Calculations with GPAW at the PBE level are employed to determine the pressure at which the minimum direct gap of GaAs (wurtzite) equals 0.261 eV within 0.010 eV. Only the settings 0, 0.5, 1 and 2 GPa are accessible to the calculations, which restricts the comparison to these points.

The opening run is made at 0.5 GPa and returns 0.203 eV. This value is too low, and since a single run cannot show which direction to take, a second run is made at 0 GPa, giving 0.147 eV.

On a linear estimate the target lies at about 1.02 GPa, and at 1 GPa, the nearest setting available, one obtains 0.257 eV. This value is within the tolerance of the target, so no further runs were needed, and the search was complete after three runs.